We want the shear strain between [100] and [010] that brings the mean nearest-neighbour distance of TaNbWMoN4 (Pmm2) to 2.183 Å, give or take 0.002 Å. Calculations with PBE, run in CP2K 2026.2, are used to find it. The set-up allows 0, +1.5, +3 and +4.5 % only, so any answer has to come from one of these.

First run at +3 %: 2.177 Å.
The result falls short of the target, but one run alone says nothing about the direction, so 0 % is tried next and gives 2.196 Å.
By a linear estimate the target sits at about +2.1 %, so the next run is at the nearest available setting, +1.5 %. Result: 2.187 Å.
Neither +1.5 % nor +3 % is close enough, although 2.183 Å lies between their results and no setting exists in between. The nearer of the two is +1.5 %, at 2.187 Å. A linear estimate gives roughly +2.1 % for the target.